Which of 12 crystals that contain nitrogen has an elastic constant C44 of 126 GPa, within 5 GPa? We calculate the elastic constant C44 for one candidate at a time with PET-OMAD-S in UPET 0.3.1. Each candidate's formation energy, taken from earlier calculations:

```
candidate	structure	formation energy (eV/atom)
Ga3SbPN	P3m1	-0.029
In3P2N	I-4m2	-0.030
ZrMoN2	P4/mmm	-1.104
Sc2AlInN4	P4/mmm	-1.226
ZrTaN2	P-6m2	-1.645
AlIn2AsN2	I-4m2	-0.294
HfTiNbN3	P3m1	-1.686
ZrTi2CN2	I4/mmm	-1.553
Ga3InN4	P-43m	-0.417
Al4Ga2P5N	P3m1	-0.445
HfTaV2N4	P3m1	-1.367
AlGa2N3	I-4m2	-0.895
```

For crystals that contain nitrogen, earlier results show that a higher formation energy mostly goes with a lower elastic constant C44. This guides the choice.

The first candidate is ZrMoN2. Its elastic constant C44 comes out as 83 GPa. Since the value is too low, the next candidate has a lower formation energy. That is ZrTaN2, with −1.645 eV/atom. Its result is 138 GPa. With a straight line through the last two results, we expect the target near a formation energy of −1.527 eV/atom. We take ZrTi2CN2 (−1.553 eV/atom) and get 128 GPa. This is the crystal we looked for.